## Selecting a candidate by mean nearest-neighbour distance from crystals of three elements

Question: which of 15 crystals of three elements has a mean nearest-neighbour distance of 2.0460 Å, within 0.0500 Å? The mean nearest-neighbour distance is calculated for one candidate at a time with CHGNet 0.3.0 in the chgnet package.

For guidance, the table gives the already known mean atomic mass of every candidate.

| candidate | structure | mean atomic mass (u) |
|---|---|---|
| Sr3BiAs | Pm-3m | 109.35 |
| TiV3O8 | Cmmm | 27.39 |
| TiAlNi4 | F-43m | 51.60 |
| Fe2CoPd | P4/mmm | 69.26 |
| CsPbI3 | cubic perovskite | 144.16 |
| CaMg9Co2 | P6/mmm | 31.39 |
| Ca2Ni3O5 | Immm | 33.62 |
| B2SbAs | Pm | 54.58 |
| GaAlAs2 | P-4m2 | 61.64 |
| Sn2TeS | P4/mmm | 99.27 |
| Mg2CdO3 | Cm | 34.84 |
| YMn6Sn6 | P6/mmm | 86.98 |
| BaZrNi10 | P6/mmm | 67.96 |
| TiCrO4 | Pmn2_1 | 27.31 |
| CoNiRu | P2_1/m | 72.90 |

Earlier results for crystals of three elements show that those with a higher mean atomic mass mostly have a larger mean nearest-neighbour distance. This guides the choice of candidates. Sr3BiAs was calculated first and gives 3.1546 Å. That is too high, so a crystal with a lower mean atomic mass is next: TiV3O8, with a mean atomic mass of 27.39 u. It gives 1.9304 Å. From the last two results, a linear estimate calls for a mean atomic mass of roughly 35.13 u. Next is Mg2CdO3, with 34.84 u, returning 2.0322 Å. The crystal meets the requirement, so no further candidates are checked. Total: three runs.